## Screening of crystals of two elements for a target band gap

Calculations with LDA in ABINIT are performed on one candidate at a time to find which of 11 crystals of two elements has a band gap of 0.399 eV, within 0.040 eV. Prior to these calculations, the structures were relaxed with r2SCAN+D3(BJ). The mean atomic mass is already known for each candidate and is listed in the following table.

```
candidate	mean atomic mass (u)
AlSe (P-6m2)	52.98
SeI2 (rutile)	110.92
InS (rock salt)	73.44
InS (P-6m2)	73.44
RuO4 (C2/c)	33.01
NiO2 (CdI2 type)	30.23
HgI (zinc blende)	163.75
HfSe2 (CdI2 type)	112.14
GaSe (R3m)	74.35
HgI (rock salt)	163.75
HgI (CsCl type)	163.75
```

The choice of candidates was guided by earlier results for crystals of two elements, according to which those with a higher mean atomic mass mostly show a smaller band gap. Calculation of InS (P-6m2) as the first candidate yields 0.590 eV. To lower the result, a crystal with a higher mean atomic mass is selected: GaSe (74.35 u). Its calculation yields 0.725 eV. Contrary to expectation, the calculation of GaSe moves the result away from the target. The mean atomic mass is thus not all that counts, and the search is continued. To lower the result, a crystal with a higher mean atomic mass is selected: HfSe2 (112.14 u). Its calculation yields 0.372 eV. This crystal is therefore the one that was sought, and the search was concluded after three runs.